The task is to find, among 13 point defects in crystals that contain zirconium, one with a change in volume per atom of −0.66 % ± 0.06 %. The candidates are calculated one after another with rigid-ion Morse in LAMMPS.

Values of distance to the site's neighbours, known from earlier calculations, are as follows for each candidate.

```
candidate   crystal structure                                                               defect  mean distance to neighbours (Å)
Ba4Zr3O10              I4/mmm                                           Ca-doped, cell of 34 atoms                            2.857
ZrO2                 I4_1/amd                                           Ti-doped, cell of 30 atoms                            1.995
Sr2ZrTiO6                I4/m                                           Ca-doped, cell of 40 atoms                            2.827
ZrSiO4                  I-4m2  Ti-doped, −3.6% biaxial strain in the (001) plane, cell of 30 atoms                            1.750
Mg2ZrO4                  Imma                                           Ti-doped, cell of 28 atoms                            1.967
BaZrO3       cubic perovskite                                           Sr-doped, cell of 40 atoms                            2.946
ZrSn3O8                  Immm                                           Ti-doped, cell of 24 atoms                            1.998
Ba2ZrO4                I4/mmm                                           Sr-doped, cell of 35 atoms                            2.869
Ba2ZrSnO6              P4/mmm                                           Sr-doped, cell of 30 atoms                            2.922
ZrTiO4                  I-4m2                                           Si-doped, cell of 30 atoms                            1.888
Ba2ZrTiO6               Fm-3m                                           Sr-doped, cell of 40 atoms                            2.868
Sr2ZrSnO6                I4/m                                           Ba-doped, cell of 30 atoms                            2.849
Ba3ZrSn2O9             P4/mmm                                           Sr-doped, cell of 30 atoms                            2.919
```

Among point defects in crystals that contain zirconium, earlier results show a common trend: the larger the distance to the site's neighbours, the larger the change in volume per atom, in most cases. This trend directs the search.

The first candidate is Ti-doped ZrSiO4. Its change in volume per atom comes out as −0.88 %. The result is below the target. The next candidate should have a larger distance to the site's neighbours, and Si-doped ZrTiO4 (distance to the site's neighbours 1.888 Å) gives −1.92 %. Against the rule of thumb, Si-doped ZrTiO4 lies further from the target than the previous candidate. Factors other than the distance to the site's neighbours also play a part. The search continues. A candidate with a larger distance to the site's neighbours should bring the value up. The next one is Ca-doped Sr2ZrTiO6, whose distance to the site's neighbours is 2.827 Å, and it gives −0.81 %. The value is too low. Moving to a larger distance to the site's neighbours, we calculate Sr-doped Ba2ZrSnO6, whose distance to the site's neighbours is 2.922 Å, and obtain −0.53 %. From a linear estimate, the target corresponds to a distance to the site's neighbours of roughly 2.878 Å. We therefore calculate Sr-doped Ba2ZrO4, whose distance to the site's neighbours of 2.869 Å is nearest to this, and obtain −0.70 %. The search ends here after five runs: this crystal meets the target.